# What biaxial strain in the (11-20) plane gives Zr3Al3C5 (P6_3/mmc) the density we want?

The aim is to find the biaxial strain in the (11-20) plane that gives Zr3Al3C5 (P6_3/mmc) a density of 5.30 g/cm³, within 0.01 g/cm³. This is worked out with a series of calculations using PBEsol in VASP. The choice is limited to the settings that can actually be calculated, namely -3.6, -2.4, -1.2 and 0 %.

The first run, at 0 %, gives 5.20 g/cm³.

Physics gives a clear hint here, since stretching a crystal usually lowers its density. As the value so far is too low, the next step is −1.2 %, which yields 5.30 g/cm³.

This is close enough to the target of 5.30 g/cm³, and the search stops.